The aim here is a lattice parameter a of 3.125 Å for Ta3W2C5 (I4/mmm), to within 0.001 Å, by adjusting the pressure. Each trial is a calculation with PBE in VASP. It helps to keep in mind that the calculations cover just 0, 2, 4 and 6 GPa, and nothing beyond these settings.

The search opens at 0 GPa, with a result of 3.137 Å. With the current result too high, physics offers a clear hint: pressure usually shortens the lattice parameters. Following that hint, the search moves to 4 GPa, which gives 3.125 Å. The target of 3.125 Å has now been reached closely enough, and the search finishes after two runs.